The question here is the pressure at which Cl (Cmce) attains a band gap of 4.241 eV, within 0.020 eV, and it is answered by calculations with HSE06+D3 in VASP. Runs could be performed at 0, 1.5, 3 and 6 GPa and at no other settings.

The first run, at 3 GPa, gives 4.191 eV.

With the result too low and no direction yet known, a second run is made at 6 GPa, giving 4.089 eV.

By a linear estimate from the last two runs, the target lies at about 1.5 GPa. At 1.5 GPa, the nearest setting available, the value is 4.253 eV.

The result falls within the tolerance, which concluded the search.